The aim is to find which of 12 crystals of space group P3m1 that contain iodine has a formation energy of −0.9361 eV/atom, within 0.0500 eV/atom, calculating one candidate at a time with LDA in CP2K 2026.2.

Each candidate's mean nearest-neighbour distance, taken from earlier calculations, appears in the following table.

\begin{tabular}{lr}
\hline
candidate & mean nearest-neighbour distance (Å) \\
\hline
AsTeI & 2.8602 \\
Zn2AsI & 2.4538 \\
PTeI & 2.7714 \\
AgSbI4 & 3.0219 \\
Sb4IN & 2.7506 \\
NaInI4 & 3.0532 \\
CdPbI4 & 3.0709 \\
Bi4IN & 2.8611 \\
SbTeI & 3.0390 \\
Co2IN & 1.9762 \\
Cd2AsI & 2.6463 \\
Zn2SbI & 2.5993 \\
\hline
\end{tabular}

Guiding the choice is a rule from earlier results for crystals of space group P3m1 that contain iodine: as mean nearest-neighbour distance rises, formation energy mostly falls. A first calculation on AgSbI4 yields −0.4788 eV/atom. Since the result is too high, CdPbI4 is chosen next for its larger mean nearest-neighbour distance of 3.0709 Å, and it gives −0.9458 eV/atom. With this result the crystal that was looked for has been found.